# Minimum direct gap of NbAlO4 (C2/m) versus strain along [010] under uniaxial stress: search for a target value

The minimum direct gap of NbAlO4 (C2/m) should reach 3.85 eV, within 0.01 eV. The strain along [010] under uniaxial stress needed for this is found by WC calculations in SIESTA. Before the calculations, each structure was relaxed with HSE06. Only the settings -0.75, 0, +0.75 and +1.5 % are accessible to the calculations.

We start at 0 % and obtain 3.83 eV. The result falls short of the target, but one run cannot show the direction. A second run, at −0.75 %, yields 3.86 eV. With the target of 3.85 eV met within tolerance, no further run is needed. The search took two runs. Between the runs, the interpolated setting for exactly 3.85 eV is about −0.500 %.